I looked for a product of resistivity and mean free path of 8.98 ×10⁻¹⁶ Ω m², within 0.20 ×10⁻¹⁶ Ω m², among 12 crystals of space group R-3m that contain molybdenum. Each candidate was calculated in turn, using PBEsol in the unnamed plane-wave code.

Earlier calculations give the volume per atom for each candidate:

```
candidate	volume per atom (Å³)
Ti3Mo2	15.713
Nb2Mo3	16.120
Ta3Mo2	16.586
W3Mo2	15.555
ZrMoSi2	16.954
VMoC2	9.453
Zr3Mo2	18.969
Ta2Mo3	16.159
V3Mo2	13.816
MoB2	9.006
RuMo	14.356
W4Mo	15.619
```

For crystals of space group R-3m that contain molybdenum, earlier results show a clear trend. A larger volume per atom usually means a larger product of resistivity and mean free path. So I picked candidates with that in mind.

The first run was for Nb2Mo3. It gave a product of resistivity and mean free path of 7.19 ×10⁻¹⁶ Ω m².

That is too low, so I picked a crystal with a larger volume per atom: Zr3Mo2, at 18.969 Å³. It gave 10.64 ×10⁻¹⁶ Ω m².

From the last two results, a linear estimate suggests a volume per atom of about 17.598 Å³. So I ran ZrMoSi2, whose volume per atom of 16.954 Å³ is closest. That gave 14.43 ×10⁻¹⁶ Ω m².

ZrMoSi2 went the wrong way, despite the rule of thumb. Volume per atom clearly isn't the whole story. The search continued. Being too high, the value points to a smaller volume per atom. Accordingly, Ta2Mo3 (16.159 Å³) is calculated next, giving 8.89 ×10⁻¹⁶ Ω m².

That matches 8.98 ×10⁻¹⁶ Ω m² within the tolerance. This is the one. It took four runs.